**Finding the biaxial strain in the (001) plane that gives BaAl4 (I4/mmm) a chosen minimum optical phonon frequency**

This section follows a search for the biaxial strain in the (001) plane at which the minimum optical phonon frequency of BaAl4 (I4/mmm) equals 96 cm⁻¹ within 1 cm⁻¹, using PET-MAD-S 1.6 in UPET. It is worth keeping in mind that the runs are limited to a fixed set of settings, namely 0, +1.5, +3 and +4.5 %.

Our first run is at 0 %. It gives 101 cm⁻¹. Since the first run, made at the end of the range, gave a value that was too high, every setting that could lower it lies on the same side. We take +1.5 % next and find 96 cm⁻¹. This agrees with the target within the tolerance, which concludes the search.